### Using the biaxial strain in the (001) plane to bring the mean nearest-neighbour distance of Ba2TiSnS6 (P4mm) to a wanted value

Suppose we need Ba2TiSnS6 (P4mm) with a mean nearest-neighbour distance of 2.512 Å, within 0.001 Å. Which biaxial strain in the (001) plane achieves this? Calculations with r2SCAN in VASP will tell. Calculations are available only at the following settings: -2.4, -1.6, -0.8 and 0 %.

We begin at 0 % and obtain 2.522 Å. So far the result is too high. We know that stretching a crystal usually moves its atoms apart. Following that, the next run uses -0.8 % and yields 2.517 Å. From a linear estimate based on the last two results, the target lies near -1.60 %. At -1.6 %, the closest setting, the result is 2.513 Å. Here the result meets the target within the tolerance, and the search is complete after three runs.